There are 11 crystals of space group Pm to choose from, and the goal is a Debye temperature of 344.66 K within 8.00 K. Candidates are calculated in turn with PET-OMat-S in UPET 0.3.1. The volume per atom of each candidate is already known from earlier calculations:

| candidate | volume per atom (Å³) |
|---|---|
| Co3IrSi4 | 12.4 |
| TiAlGa2P4 | 21.4 |
| Al4SbAs2P | 24.3 |
| AlGaPN | 15.7 |
| Ga4TeSeS2 | 27.1 |
| ZrTi3Si2Ge2 | 16.3 |
| NiPt2IrSi4 | 14.4 |
| Ni8Si5Ge3 | 12.7 |
| Hf3VB4 | 12.0 |
| V2Co3PtSi2 | 12.5 |
| Si2Ge5C5 | 13.4 |

Among crystals of space group Pm, a larger volume per atom has mostly gone with a lower Debye temperature in earlier results, so the next candidate is chosen accordingly.

For Ga4TeSeS2, the first candidate, the result is 196.34 K. Too low. The next candidate is TiAlGa2P4, whose volume per atom is smaller at 21.4 Å³, and it gives 350.36 K. The value is acceptably close to 344.66 K, which makes this crystal the answer.